The aim is to find the thickness of a film with (001) faces at which the band gap of Mg2ZnO3 (Immm) reaches 1.51 eV, within 0.02 eV. Calculations with PBE in SIESTA 5.4.2 are used. The available settings are limited to 4.5, 9.1, 13.6 and 18.1 Å.

We start at 9.1 Å and obtain 1.42 eV. This is too low, and one run does not show which way to go. A second run at 18.1 Å gives 1.56 eV. With the target bracketed by 9.1 Å and 18.1 Å, the run at 13.6 Å gives 1.51 eV. This lies within the tolerance, and the search is complete.